The aim is to find which of 13 crystals of space group P3m1 has a c-axis product of resistivity and mean free path of 9.7 ×10⁻¹⁶ Ω m², to within 0.4 ×10⁻¹⁶ Ω m². The c-axis product of resistivity and mean free path is calculated for one candidate at a time with r2SCAN in the unnamed plane-wave code. The candidates and their Fermi velocity, as obtained in earlier calculations, are tabulated below.

| candidate | mean Fermi velocity (×10⁵ m/s) |
|---|---|
| WMoGeC | 4.733 |
| AlWC2 | 3.201 |
| TaVGe | 3.286 |
| CuAgRu | 4.116 |
| HfMoSi | 4.025 |
| AgRhRu2 | 4.327 |
| NiCuSn | 6.053 |
| NbGaN2 | 3.804 |
| NbMoSi | 5.980 |
| RuMoSiC | 3.130 |
| TaNbN | 6.274 |
| Al2CuRh | 5.916 |
| WMoB | 6.107 |

Among crystals of space group P3m1, a higher Fermi velocity has mostly gone with a smaller c-axis product of resistivity and mean free path in earlier results. This trend is used to choose which candidate to try.

The search starts with NiCuSn, which gives 9.0 ×10⁻¹⁶ Ω m². The value falls short of the target, so the next candidate should have a lower Fermi velocity. NbMoSi, at 5.980 ×10⁵ m/s, gives 9.1 ×10⁻¹⁶ Ω m². Since the result is below the target, Al2CuRh is chosen next for its lower Fermi velocity of 5.916 ×10⁵ m/s. Its result is 9.5 ×10⁻¹⁶ Ω m². This crystal is therefore the one being looked for.